The aim here is to find the share of Ge replaced by Si at which the mean nearest-neighbour distance of GeSnO4 (Cmmm) reaches 1.927 Å, within 0.005 Å. The calculations use PBEsol in the unnamed code. Calculations were possible only at 0, 25, 50, 75 and 100 %.

At 100 %, the first calculation gives 1.838 Å. Because the starting setting was already at the edge of the range, a result that is too low leaves the search with only one direction to move in. Trying 50 % next gives 1.864 Å. The last step went the right way but not far enough, so we go further, to 25 %. It gives 1.896 Å. A straight line through the last two runs reaches the target at about 1 %. The nearest available setting is 0 %, which gives 1.929 Å. The result is within the tolerance, so the search is complete after four runs in total.